We look for the pressure at which Ta2Co3Mo3 (Amm2) has a lattice parameter a of 4.441 Å, within 0.004 Å. All runs use EAM in LAMMPS. Runs are possible only at 0, 2.5, 5, 7.5 and 10 GPa.

Run 1 at 0 GPa gives 4.466 Å. The value so far is too high. Since pressure usually shortens the lattice parameters, the next run used 2.5 GPa, which gave 4.443 Å. That lies within tolerance of the target of 4.441 Å. The search ends after two runs.